For W2Si3Ge (Amm2), the strain along [100] under uniaxial stress is varied until the transverse strain comes to 0.15 % within 0.03 %. Runs use VASP 6.6.1 with r2SCAN. The available settings are -2.4, -1.2, +1.2 and +2.4 %. Runs at other settings are not possible.

The first run, at +1.2 %, gives -0.16 %. So far the value is too low. Given that a crystal that is stretched in one direction usually shrinks across it, -2.4 % is run next and produces 0.35 %. Drawing a straight line through the last two runs puts the target at about -1.0 %. The run at -1.2 %, nearest to it, gives 0.17 %. This meets the target 0.15 % within the tolerance. The search ends here, after three runs.